For Zn2CoMo (P4/mmm), we search for the shear strain between [001] and [110] that gives a mean nearest-neighbour distance of 2.5423 Å, within 0.0030 Å. Each run uses PBE in Quantum ESPRESSO. The workflow accepts only 0, +2.25, +4.5 and +6.75 % as settings, so the answer has to come from this list.

Our first run uses 0 % and returns 2.6085 Å. Our first run sits at an extreme setting, and its value comes out too high. Only settings on one side remain, so we try +2.25 % next, which gives 2.5860 Å.

Fitting a straight line to the last two runs puts the target near +6.6 %. We take +6.75 %, the closest setting, which yields 2.5408 Å. This lies within the tolerance, so the search stops here after three runs.